I look for a minimum optical phonon frequency of 466.1 cm⁻¹, within 6.0 cm⁻¹, among 8 crystals with the wurtzite structure that contain nitrogen. The calculations are done with PBEsol in the unnamed code, one crystal at a time.

From earlier calculations I already know the bulk modulus of each candidate:

| candidate | bulk modulus (GPa) |
|---|---|
| InN | 135.7 |
| LaN | 91.6 |
| AlN | 200.7 |
| AcN | 82.0 |
| GaN | 188.7 |
| TaN | 264.6 |
| BN | 385.6 |
| WN | 321.4 |

For crystals with the wurtzite structure that contain nitrogen, I know from earlier results that the minimum optical phonon frequency mostly rises with the bulk modulus. Where I need a higher minimum optical phonon frequency, I pick a candidate whose bulk modulus is higher.

1. For TaN, the first candidate, I find 79.9 cm⁻¹.
2. Too low, then. I move to BN, whose bulk modulus is higher at 385.6 GPa, and get 468.6 cm⁻¹.

This is near enough to 466.1 cm⁻¹, and I take this crystal as the one sought.